Problem: find the strain along [100] under uniaxial stress at which the density of GeSnO4 (Cmmm) reaches 6.365 g/cm³ within 0.005 g/cm³. The density is calculated with PBE in VASP 6.6.1. The set of permitted settings is restricted to -0.8, 0, +0.8 and +1.6 %.

Starting at 0 %, the result is 6.334 g/cm³.

The current result is too low, and stretching a crystal usually lowers its density. The search therefore moves to −0.8 %. Result: 6.368 g/cm³. The deviation from 6.365 g/cm³ is within the tolerance. The search is complete after two runs.